# Progress on finding a wanted elastic constant C11 among elemental crystals

This report follows a search among 8 elemental crystals. The target is an elastic constant C11 of 109 GPa within 8 GPa, and we calculate each candidate with SevenNet-0 in SevenNet 0.13.0.

For each candidate, the volume per atom is already known from earlier calculations:

```
candidate  structure  volume per atom (Å³)
Fe               hcp                 10.25
Sc               bcc                 24.83
Ag               fcc                 18.09
Ca               bcc                 41.56
Al               fcc                 16.46
Ni               hcp                 10.79
Bi               bcc                 31.79
Sn           diamond                 36.64
```

Among elemental crystals, a larger volume per atom mostly goes with a lower elastic constant C11, according to earlier results. The search uses this to pick candidates.

1. Our first calculation, for Sc, yields an elastic constant C11 of 39 GPa.
2. To bring the value up, we take Ag, a crystal with a smaller volume per atom of 18.09 Å³. The result is 104 GPa.

With this result the crystal matches 109 GPa, and the search stops after two runs.